Screening point defects in crystals that contain antimony by change in volume per atom

A change in volume per atom of −1.21 %, within 0.10 %, is wanted from one of 14 point defects in crystals that contain antimony. Calculations with PET-OMAD-S in UPET 0.3.1 test the candidates one after another. Earlier calculations give the distance to the site's neighbours of each candidate:

| candidate | crystal structure | defect | mean distance to neighbours (Å) |
|---|---|---|---|
| PdSb | NiAs type | Sn-doped, cell of 32 atoms | 2.744 |
| SnSb | rock salt | Bi-doped, cell of 32 atoms | 3.096 |
| Ca3Au3Sb2P | P-6 | 8.33% S | 2.941 |
| AuSb2 | Pa-3 | 12.5% Zn | 2.753 |
| In2SbAs | P-4m2 | Sn-doped, cell of 32 atoms | 2.742 |
| AlInSbP | P3m1 | Pb-doped, cell of 36 atoms | 2.794 |
| Al4BSbAs4 | Cm | Be-doped, cell of 30 atoms | 2.359 |
| LaPtSb | half-Heusler | Sn-doped, cell of 24 atoms | 2.911 |
| Ga4SnSb2Te | I-42m | Hg-doped, cell of 32 atoms | 2.762 |
| PdSbS | P2_13 | Ge-doped, cell of 24 atoms | 2.496 |
| AlGaIn2Sb4 | P3m1 | Zn-doped, −2.4% biaxial strain in the (0001) plane, cell of 32 atoms | 2.594 |
| LiZnSb | P6_3mc | In-doped, cell of 24 atoms | 2.918 |
| GaInSb2 | Cm | Hg-doped, cell of 24 atoms | 2.757 |
| Al3SbAs2 | Imm2 | Be-doped, cell of 30 atoms | 2.332 |

Among point defects in crystals that contain antimony, those with a larger distance to the site's neighbours mostly have a larger change in volume per atom, according to earlier results. The search follows this.

The first calculation, for Hg-doped Ga4SnSb2Te, gives a change in volume per atom of 0.94 %.

This lies above the target. We move to a smaller distance to the site's neighbours and pick Be-doped Al4BSbAs4 (2.359 Å). It gives −2.10 %.

With a straight line through the last two results, we expect the target near a distance to the site's neighbours of 2.477 Å. We take Ge-doped PdSbS (2.496 Å) and get −1.69 %.

Assuming a straight line through the last two results, the target lies at a distance to the site's neighbours of about 2.656 Å. We pick Zn-doped AlGaIn2Sb4, whose distance to the site's neighbours of 2.594 Å is closest, and get −0.69 %.

After four runs, no crystal reached the target of −1.21 %. The results and the search rule point to a distance to the site's neighbours between 2.496 Å and 2.594 Å. None of the untried candidates falls there. The closest was Ge-doped PdSbS, with −1.69 %.